## Searching crystals that contain cadmium for a target band gap

Among 14 crystals that contain cadmium, you look for a band gap of 0.536 eV, with a tolerance of 0.080 eV. The calculations run one by one in GPAW with PBEsol. All calculations use geometries relaxed beforehand with r2SCAN.

The table below lists the mean atomic mass of every candidate, which is already known.

| candidate | structure | mean atomic mass (u) |
|---|---|---|
| Mg3ZnBe2Cd2S8 | P2 | 39.85 |
| Cd3Te2Se | C222 | 111.90 |
| Cd3Se2S | Imm2 | 87.87 |
| KCdI3 | cubic perovskite | 106.44 |
| Cd4TeSeS2 | Cm | 90.04 |
| CdCu2SiTe4 | I-42m | 97.25 |
| Zn3CdSe3S | R3m | 72.19 |
| MgCd3Te2Se2 | P3m1 | 96.83 |
| Cd3BiSbAs2 | P-6m2 | 116.83 |
| Cd2Ge2N3Cl3 | R3 | 51.85 |
| MnCdSe2 | Cm | 81.32 |
| MgCd2Se3 | P3m1 | 81.01 |
| Mg4BeCdTe6 | Cm | 82.02 |
| Zn2Cd2TeSe2S | P2 | 84.15 |

Among crystals that contain cadmium, those with a higher mean atomic mass mostly have a smaller band gap in earlier results, and this guides our choice.

MgCd3Te2Se2 comes first, with a band gap of 0.432 eV. The result lies below the target. You move to a lower mean atomic mass and pick Cd4TeSeS2 (90.04 u), which yields 0.357 eV. The rule of thumb fails for Cd4TeSeS2, whose result lies further from the target. Other factors besides the mean atomic mass matter, and the search continues. To raise the value, you take Zn2Cd2TeSe2S, with a lower mean atomic mass (84.15 u), and obtain 0.550 eV. The value is close enough to 0.536 eV, so this crystal is the answer.